The problem is to find the biaxial strain in the (110) plane at which the mean nearest-neighbour distance of Ba2TiSnO6 (P4/mmm) reaches 2.1805 Å, within 0.0030 Å. Calculations with PET-OMAD-S in UPET are used to answer it. Runs may be carried out at -3, -1.5, 0, +1.5 and +3 %, and at no other settings.

Starting at -3 %, we obtain 2.1216 Å. We know from physics that stretching a crystal usually moves its atoms apart. With the present value too low, the appropriate next setting is 0 %, and the calculation there gives 2.1641 Å. Drawing a straight line through the two most recent points, we expect the target at roughly +1.2 %. The closest setting we can use is +1.5 %. It gives 2.1745 Å. From a linear estimate based on the last two runs, the target should be reached at about +2.4 %. The run at +3 %, the nearest possible setting, gives 2.1810 Å. The result is within the tolerance, so the target of 2.1805 Å is met and no further runs are needed.